## Searching crystals that contain cadmium for a target longitudinal speed of sound

We search 14 crystals that contain cadmium for a longitudinal speed of sound of 5.0 km/s within 0.1 km/s, running SevenNet-0 in SevenNet for one candidate after another.

For each candidate, the mean nearest-neighbour distance is already known from previous calculations:

| candidate | mean nearest-neighbour distance (Å) |
|---|---|
| CdF2 (fluorite) | 2.3743 |
| MgZn3Cd2O6 (P31m) | 2.0242 |
| Mg3CdH8 (Cmmm) | 1.9065 |
| Cd2TeSe (R3m) | 2.7380 |
| Cd4TeSeS2 (P1) | 2.6247 |
| TaVCdO6 (Cm) | 1.8746 |
| Cd6TeSeS4 (P3m1) | 2.6059 |
| ScCd (CsCl type) | 3.0711 |
| Mg2ZnCd3S6 (P2/m) | 2.5338 |
| Cd2HgS3 (Imm2) | 2.5805 |
| CdPb5Se6 (C2/m) | 2.9759 |
| ZnCd3Te2Se2 (Cmm2) | 2.6377 |
| Th8CdCu3 (P422) | 3.0059 |
| CdSiSbN (P3m1) | 2.0686 |

For crystals that contain cadmium, earlier results link a larger mean nearest-neighbour distance to a lower longitudinal speed of sound in most cases. This trend guides which candidate is tried next.

First, Cd6TeSeS4 is calculated, giving a longitudinal speed of sound of 3.6 km/s. Below the target, so the search turns to a smaller mean nearest-neighbour distance. Mg3CdH8, at 1.9065 Å, yields 5.0 km/s. With this result, the sought crystal is found and the search is complete.